## Tuning the lattice parameter a of GaIn3P4 (P-43m) by share of P replaced by Te

The question is which share of P replaced by Te brings the lattice parameter a of GaIn3P4 (P-43m) to 5.8965 Å, within 0.0100 Å. It is answered with r2SCAN in VASP. The data set covers 0, 6.25, 12.5 and 25 % and no other settings.

The first run, at 25 %, gives 6.0123 Å. At the end setting of the first run, the value was too high. So the search can only move one way. 6.25 % comes next, with a result of 5.8496 Å.

A straight line through the last two runs reaches the target at about 11.7 %. The nearest available setting is 12.5 %. It gives 5.9009 Å. The result is within the tolerance, so no further run is needed.